### Matching a set maximum zone-centre phonon frequency without LO shift: survey of crystals that contain zinc

This memo sets out a search among 11 crystals that contain zinc for a maximum zone-centre phonon frequency without LO shift of 478.9 cm⁻¹ within 10.0 cm⁻¹, calculating one candidate at a time with SevenNet-l3i5+D3(BJ) in SevenNet 0.13.0.

The mean atomic mass of each candidate is already known and is listed below.

| candidate | structure | mean atomic mass (u) |
|---|---|---|
| TiZn2GeO6 | R3 | 34.73 |
| ZnI2O6 | P3 | 46.13 |
| Zn2Al2Se5 | P-3m1 | 64.40 |
| MgZn5O6 | R3 | 37.27 |
| ZnSiN2 | R3m | 30.37 |
| Zn2SiSnO6 | R3 | 37.35 |
| Zn3HgTe4 | P3m1 | 113.39 |
| Cs2ZnCdO3 | Pc | 70.23 |
| MgZn4CdO6 | Cm | 41.19 |
| HfZn2SnO6 | R3 | 52.40 |
| ZnSnO2 | P2_1/m | 54.02 |

Past results for crystals that contain zinc suggest that a higher mean atomic mass mostly means a lower maximum zone-centre phonon frequency without LO shift, and this is used to guide the search.

1. The first candidate is Zn3HgTe4, with a maximum zone-centre phonon frequency without LO shift of 181.5 cm⁻¹.
2. The value falls short of the target. We therefore moved to Cs2ZnCdO3, whose mean atomic mass is lower at 70.23 u, and obtained 484.0 cm⁻¹.

That matches the target of 478.9 cm⁻¹, so this is the crystal being looked for.